We look for the biaxial strain in its plane that brings the electron affinity of Mo2SeS3 (single layer) to 3.624 eV, within 0.020 eV, using HSE06@PBE calculations in GPAW 26.7.0. All calculations start from crystal structures that PBE has already relaxed. Only the settings -0.8, 0, +0.8 and +1.6 % are available for calculation.

A first calculation at 0 % yields 3.754 eV.

Too high. To find the direction, we add a run at −0.8 % and obtain 3.627 eV. That is within the tolerance, so the search stops here.